At what thickness of a film with (010) faces does the ionisation energy of Ag2S (Cmcm) come to 5.785 eV, within a tolerance of 0.020 eV? This is settled by calculations at the PBE level in SIESTA 5.4.2. Calculations are, however, available only at 3.7, 7.4, 11.1 and 14.8 Å, so the answer must be drawn from these settings alone.

The first run, at 11.1 Å, gives 5.545 eV. As the value is below the target and the direction is not yet known, a second point is taken at 3.7 Å, giving 5.796 eV. The result lies within the tolerance, so no further runs are needed.